## Screening crystals of four elements by volume per atom

This search looks for a volume per atom of 11.4 Å³, within 0.5 Å³, among 11 crystals of four elements, calculating one candidate at a time with PBEsol in GPAW 26.7.0. For guidance, the mean atomic mass of each candidate is given here.

| candidate | structure | mean atomic mass (u) |
|---|---|---|
| Si9GePb2C12 | P3m1 | 36.83 |
| TaPb2BiO6 | Pmna | 90.03 |
| Al2GaInS6 | Pm | 43.09 |
| NaAlSi2O6 | C2/c | 20.21 |
| CaCdAsI | P-6m2 | 88.58 |
| CaMgAgN | F-43m | 46.57 |
| Ba2Hf2P3F3 | P-6m2 | 78.16 |
| NaTi2BiO6 | P4/mmm | 42.37 |
| Cs2CoAgF6 | Fm-3m | 54.66 |
| Hg3PtTeSe3 | P4/mmm | 145.17 |
| Ag2GePbS4 | I-4 | 77.98 |

For crystals of four elements, earlier results show mean atomic mass and volume per atom mostly rising together. A higher mean atomic mass therefore points to a larger volume per atom. The first run, on Ag2GePbS4, yields 24.3 Å³. Since the result lies above the target, NaAlSi2O6 comes next, with a lower mean atomic mass of 20.21 u. Its value is 10.3 Å³. Linear estimate: a mean atomic mass of about 24.75 u. Nearest remaining candidate: Si9GePb2C12, at 36.83 u, giving 11.6 Å³. This is the crystal the search was looking for.